Among 13 crystals of space group P6_3/mmc, which one has an elastic constant C33 close to 48.1 GPa? We accept anything within 10.0 GPa. Each run is a PET-OMat-S calculation in UPET. From earlier calculations, we already know the mean nearest-neighbour distance of each candidate. Here they are.

```
candidate	mean nearest-neighbour distance (Å)
Zr2AlN	2.452
Hf2AlN	2.422
SrLi4	3.052
CaMg2	3.255
Ti2AlN	2.273
Al	2.840
InCoNi	2.530
La2Pb	3.373
AlAuS2	2.341
Cr4AlN3	2.088
NaNbS2	2.596
Ni3Pd	2.515
Ti2SnB	2.412
```

We can lean on earlier results for crystals of space group P6_3/mmc. In those, the elastic constant C33 is mostly lower where the mean nearest-neighbour distance is larger. So we pick candidates with that in mind.

First up is Al, which gives 113.2 GPa. Too high. We move to CaMg2, whose mean nearest-neighbour distance is larger at 3.255 Å. That gives 49.9 GPa. This meets 48.1 GPa within the tolerance. So the search has found its crystal.